### Search over shear strain between [100] and [010] for a chosen band gap of Ga3AlAs4 (Amm2)

The target was a band gap of 1.32 eV for Ga3AlAs4 (Amm2), within 0.01 eV, reached by varying the shear strain between [100] and [010]. The calculations used HSE06 in PySCF. The crystal structures had been relaxed with PBEsol before these calculations. Runs were possible only at 0, +2.25, +4.5 and +6.75 %.

Run 1 was made at 0 % and gave 1.35 eV.
The search opened at an extreme setting. The value there exceeded the target, so the next run moved inward to +2.25 %, which yielded 1.30 eV.
Results for the neighbouring settings 0 % and +2.25 % fell on either side of 1.32 eV, both outside the tolerance, so no setting was found. Interpolating linearly gave about +1.4 %. The closest run was +2.25 %, with 1.30 eV.